At which pressure does the minimum optical phonon frequency of NbMo (Cmmm) reach 193.7 cm⁻¹, within 0.6 cm⁻¹? We answer this with PBE calculations in GPAW 26.7.0. We can only run the calculation at the following settings: 0, 4, 8 and 16 GPa.

The starting run at 0 GPa comes out at 189.4 cm⁻¹.
With the first run at one end of the range giving too low a value, the search can only continue toward the other end. The next step is 8 GPa, which yields 195.5 cm⁻¹.
A linear estimate from the last two runs puts the target near 5.6 GPa. We run at 4 GPa, the closest available setting, and get 192.5 cm⁻¹.
The settings 4 GPa and 8 GPa are neighbours, and 193.7 cm⁻¹ lies between their results. Since neither is close enough, we report 4 GPa as the nearest, with 192.5 cm⁻¹. A straight line between the two results would give 193.7 cm⁻¹ at about 5.6 GPa.